Here's the question: at which biaxial strain in the (0001) plane does the maximum zone-centre phonon frequency without LO shift of AlTlSeS (R3m) reach 348 cm⁻¹, to within 1 cm⁻¹? We answer it with optB88-vdW calculations in CP2K. Before guessing, remember that the setting can only be 0, +0.75, +1.5 and +2.25 %, because those are the runs we are able to do.

Our first run is at 0 %, and it returns 353 cm⁻¹. Look at where we started: an end of the range, and the value was already too high. Only one direction is left, so we go to +0.75 %, which gives 348 cm⁻¹. Close enough to 348 cm⁻¹, and the search ends after two runs.